The task is to find the pressure that brings the lattice parameter c of InCuO2 (R-3m) to 17.4422 Å within 0.0040 Å. To this end, calculations were performed with PBE in VASP 6.6.1. Calculations can be carried out only at the following settings: 0, 1.5, 3 and 6 GPa.

The initial run was made at 0 GPa and produced 17.5197 Å. It is established that pressure usually shortens the lattice parameters. Given that the value so far is too high, the next setting to examine is 3 GPa, and its result is 17.4793 Å. A straight line through the last two runs reaches the target at about 5.8 GPa. The nearest available setting is 6 GPa, which gave 17.4447 Å. This value agrees with the target of 17.4422 Å within the tolerance, and the search ends here.